For CdNiO2 (R-3m), we look for the biaxial strain in the (0001) plane that gives a volume per atom of 11.509 Å³ (within 0.020 Å³). Calculations with PBE+U in SIESTA will tell us. The answer must come from the settings we can actually run. Those are -1.2, 0, +1.2 and +2.4 %, and only those.

First try: +1.2 %. This gives 11.663 Å³.

Physics tells us that stretching a crystal usually gives it more volume. The value is too high, so we step to 0 %. The result is 11.507 Å³.

That does it. The setting 0 % gives 11.507 Å³, which meets the target of 11.509 Å³, after two runs.

Between the runs, interpolation places exactly 11.509 Å³ near +0.02 %.